# A crystal with a chosen minimum optical phonon frequency from among crystals of space group P2_1/m

Using UPET 0.3.1 with PET-OMat-S, we calculate the minimum optical phonon frequency of 8 crystals of space group P2_1/m, one at a time, until one reaches 122 cm⁻¹ within 2 cm⁻¹. Earlier calculations provide the following bulk moduli for the candidates.

| candidate | bulk modulus (GPa) |
|---|---|
| ZrHfSiGe | 130 |
| TiTaCo2Si2 | 197 |
| TiNbCo2Si2 | 190 |
| Ni3PdSi4 | 157 |
| TiVCo2Si2 | 188 |
| NaGeI3 | 4 |
| Co2NiPd | 183 |
| TiCo2MoSi2 | 206 |

In earlier results for crystals of space group P2_1/m, candidates with a higher bulk modulus were mostly those with a higher minimum optical phonon frequency. This informs which one we try next.

The first candidate is Ni3PdSi4, with a minimum optical phonon frequency of 97 cm⁻¹.

The value is too low, and TiTaCo2Si2, having a higher bulk modulus of 197 GPa, is therefore examined. It gives 106 cm⁻¹.

Since the value falls short, we try TiCo2MoSi2, whose bulk modulus is higher at 206 GPa. It gives 142 cm⁻¹.

No crystal matching the target of 122 cm⁻¹ was found. Following the search rule, the results point to a bulk modulus between 197 GPa and 206 GPa, yet no untried candidate lies in that interval. The closest result was for TiTaCo2Si2, at 106 cm⁻¹.